**Controlling the band gap of YSc2InN4 (I-4m2) by strain along [001] under uniaxial stress**

For YSc2InN4 (I-4m2), we seek the strain along [001] under uniaxial stress at which the band gap comes to 0.52 eV within 0.01 eV, using LDA calculations in CP2K. Calculations are available only at -3, -2, -1 and 0 %, so the answer must be chosen from these settings.

At 0 %, the starting point, the result is 0.60 eV. A value above the target at the extreme first setting leaves only the settings on one side. Of these, -2 % comes next and yields 0.52 eV. This meets the target of 0.52 eV within the tolerance, and no further runs are needed.